Determination of the pressure at which Y2Al2SiGe (Amm2) attains a specified volume per atom

This entry documents a search for the pressure at which Y2Al2SiGe (Amm2) attains a volume per atom of 19.49 Å³ (tolerance 0.10 Å³), using PET-OMAD-S in UPET. The search is restricted to the computed settings, namely 0, 4, 8 and 16 GPa.

The first run, at 8 GPa, gives 17.98 Å³. As pressure lowers the volume per atom, and the value obtained so far was too low, the search continued with 0 GPa. The result was 19.47 Å³. As the result falls within the tolerance, the search is complete.